A search among gallium-doped crystals for a crystal with a given change in volume per atom

Which of 13 gallium-doped crystals has a change in volume per atom of 0.709 %, within 0.090 %? We calculate the change in volume per atom one candidate at a time with PET-MAD-S 1.6+D3(BJ) in UPET. Values of the distance to the site's neighbours from earlier calculations are available for all candidates and appear in the table that follows.

| candidate | crystal structure | defect | mean distance to neighbours (Å) |
|---|---|---|---|
| Al2PN | P3m1 | Ga-doped, cell of 36 atoms | 2.1188 |
| Si3Ge6SnPb2 | P31m | Ga-doped, cell of 36 atoms | 2.4260 |
| Cd2SeS | P3m1 | Ga-doped, cell of 32 atoms | 2.4197 |
| MgZnO2 | Amm2 | Ga-doped, cell of 24 atoms | 2.0396 |
| SrB2C2 | I4/mcm | Ga-doped, cell of 40 atoms | 1.8321 |
| AlInAs2 | R3m | Ga-doped, cell of 32 atoms | 2.4979 |
| CdCu2GeS4 | Pmn2_1 | Ga-doped, cell of 32 atoms | 2.3315 |
| TiSi2GeO8 | Pm | Ga-doped, cell of 48 atoms | 1.9332 |
| InP | zinc blende | Ga-doped, cell of 32 atoms | 2.3860 |
| Ba2TiSnO6 | Fm-3m | Ga-doped, cell of 40 atoms | 2.0496 |
| Al2CdSe4 | I-4 | Ga-doped, cell of 35 atoms | 2.4134 |
| MgGeAs2 | I-42d | Ga-doped, cell of 32 atoms | 2.4364 |
| Cs2InAgCl6 | Fm-3m | Ga-doped, cell of 40 atoms | 2.3945 |

For gallium-doped crystals, earlier results indicate that the change in volume per atom is mostly smaller where the distance to the site's neighbours is larger, and the search made use of this.

We begin with Ga-doped Ba2TiSnO6, which gives -1.064 %. To raise the result, we choose a crystal with a smaller distance to the site's neighbours, Ga-doped SrB2C2 at 1.8321 Å, which gives 3.151 %. A straight line through the last two results puts the target at a distance to the site's neighbours of about 1.9581 Å. Of the remaining candidates, Ga-doped TiSi2GeO8 comes closest (1.9332 Å), and it gives 0.805 %. This is too high, so a crystal with a larger distance to the site's neighbours comes next: Ga-doped MgZnO2, whose distance to the site's neighbours is 2.0396 Å. It gives 0.754 %. This is the crystal that was sought, and the search ends here.